The question: at which strain along [1-100] under uniaxial stress does the uniaxial stress of CdSnS2 (R3m) reach 0.24 GPa, within 0.05 GPa? We answer it with r2SCAN+rVV10 calculations in VASP 6.6.1. The setting is limited to a fixed set. It can take -1.5, -0.75, +0.75 and +1.5 %, and nothing in between.

Starting at +1.5 % gives 0.49 GPa. We try −0.75 % next, because the value is too high and more stretching needs more tensile stress. The run gives −0.26 GPa. The linear estimate from the last two runs is about +0.75 %. We take +0.75 %, the closest available setting. The result is 0.25 GPa. The tolerance is met, and no further run is needed.